The bulk modulus of crystals that contain tin and the selection of a candidate

The question here is which of 13 crystals that contain tin has a bulk modulus of 49 GPa, within 5 GPa. The bulk modulus is calculated for one candidate at a time with r2SCAN in the unnamed code.

The table below lists the volume per atom of each candidate, taken from earlier calculations.

```
candidate    structure  volume per atom (Å³)
Ge2SnO6             C2                 14.71
CdSnO3             R32                 12.89
Sc4Au4GeSn3      P-43m                 21.94
SiSn5C6           P31m                 14.94
TiCo2Sn        Heusler                 13.89
SiGe2SnO8         Immm                  9.63
Si11Sn              R3                 21.16
AuPdSnSb          P3m1                 21.78
Sn3CO8              C2                 12.25
MnNi2Sn        Heusler                 13.64
LiPd2Sn        Heusler                 15.59
SiSn7             P3m1                 33.24
GeSn2Se4          C2/m                 26.08
```

Within crystals that contain tin, earlier results show that the bulk modulus is mostly lower where the volume per atom is larger. This tendency guides the selection.

First, Si11Sn is calculated, giving a bulk modulus of 90 GPa. Next comes GeSn2Se4, chosen for its larger volume per atom of 26.08 Å³ because the last result was too high, and it yields 47 GPa. The tolerance is satisfied, which identifies this crystal as the one the search was looking for.